Tuning the minimum direct gap of ScZnInO4 (R3m) by biaxial strain in the (0001) plane

Sought: the biaxial strain in the (0001) plane at which ScZnInO4 (R3m) has a minimum direct gap of 1.822 eV, within 0.005 eV. Calculated with revTPSS in VASP. Geometries come from a prior relaxation with r2SCAN. Calculations can be run at -2, -1, 0, +1 and +2 % only.

Starting at 0 % gives 1.837 eV. The result lies above the target, and a single run gives no direction. The run at -1 % gives 1.851 eV. A linear estimate through the last two results gives about +1.1 %. Nearest available is +1 %: 1.822 eV. This is within the tolerance. The search is complete after three runs.